The pressure that gives Al2PN (P3m1) a chosen lattice parameter a

Runs with LDA in GPAW 26.7.0 determine the pressure at which Al2PN (P3m1) has a lattice parameter a of 3.3796 Å, within 0.0040 Å. Only the settings 0, 2.5, 5 and 7.5 GPa are available for this search.

Starting at 0 GPa, the calculation gives 3.4354 Å.
The value so far is too high. Since pressure usually shortens the lattice parameters, the search moves to 5 GPa, which gives 3.3876 Å.
The value moved toward the target without reaching it. A run further on, at 7.5 GPa, gives 3.3664 Å.
The search ends without a match. The results for 5 GPa and 7.5 GPa, two adjacent settings, enclose 3.3796 Å but both miss the tolerance. Of the two, 5 GPa comes closest with 3.3876 Å. Interpolating linearly between them gives an estimate of about 5.9 GPa.